The study seeks the strain along [100] under uniaxial stress at which Ga2O3 (C2/m) has a minimum direct gap of 4.453 eV, within 0.008 eV. We run PBE0@PBE in GPAW to find it. We take the crystal structures as relaxed with PBE and do not relax them again. Runs are available at -2, -1, 0, +1 and +2 % and at no other setting.

Our first run uses 0 % and returns 4.384 eV. The first value falls below the target, and a single run leaves the direction open. A run at +1 % gives 4.344 eV.

From the last two runs, a linear estimate puts the target at about -1.7 %. The run at -2 %, the nearest available setting, returns 4.454 eV. With this the search reaches 4.453 eV within the tolerance and stops.